### Finding the biaxial strain in the (10-10) plane that gives Si (P6_3/mmc) a target in-plane stress

Target: an in-plane stress of -1.196 GPa for Si (P6_3/mmc), to within 0.200 GPa, by varying the biaxial strain in the (10-10) plane. Calculations were done with SCC-DFTB in DFTB+. We can carry out calculations at -1, -0.5, +0.5 and +1 %, and at no other settings.

The first run, at -1 %, gives -2.182 GPa. The current value is too low. As more stretching needs more tensile stress, -0.5 % is the sensible next step, and it gives -1.078 GPa.

This is close enough to -1.196 GPa, and the search ends after two runs. An interpolation puts exactly -1.196 GPa at about -0.553 %.